# Finding the strain along [010] under uniaxial stress that gives WMo (Ama2) a chosen mean nearest-neighbour distance

This part searches for a value of the strain along [010] under uniaxial stress that brings the mean nearest-neighbour distance of WMo (Ama2) to 2.6238 Å. Results within 0.0004 Å count as a match. The method is EAM, and the program is LAMMPS. The set of possible settings is -1.2, 0, +1.2 and +2.4 %, and no others can be run.

At 0 %, the first run gives 2.6206 Å. So far the result is too low. Since stretching a crystal usually moves its atoms apart, the next setting should be +1.2 %. The run with +1.2 % gives 2.6228 Å.

The last change helped, but the target is still not met. The next setting, +2.4 %, goes further in the same direction. It gives 2.6239 Å. This value is close enough to 2.6238 Å. No further runs are needed. Interpolation between the runs suggests that 2.6238 Å is reached exactly at about +2.29 %.

Here are all the runs in the order they were carried out.

```json
[
  {"strain (%)": 0, "mean nearest-neighbour distance (Å)": 2.6206},
  {"strain (%)": 1.2, "mean nearest-neighbour distance (Å)": 2.6228},
  {"strain (%)": 2.4, "mean nearest-neighbour distance (Å)": 2.6239}
]
```